**Tuning the mean nearest-neighbour distance of Ba2H3Se6N (P-62m) by share of Ba replaced by Sr**

At which share of Ba replaced by Sr does Ba2H3Se6N (P-62m) reach a mean nearest-neighbour distance of 1.8930 Å, within 0.0010 Å? We determine this by PET-MAD-S 1.6+D3(BJ) calculations with UPET 0.3.1. For this question, only the settings 0, 25, 50, 75 and 100 % are open to us in the runs.

We begin with 0 %, which yields 1.9022 Å. Because the opening run was made at an extreme setting and already gave a value that is too high, the search can only move in one direction. We continue with 50 %, which yields 1.8929 Å. With this, the target of 1.8930 Å is met within the tolerance, and the search stops.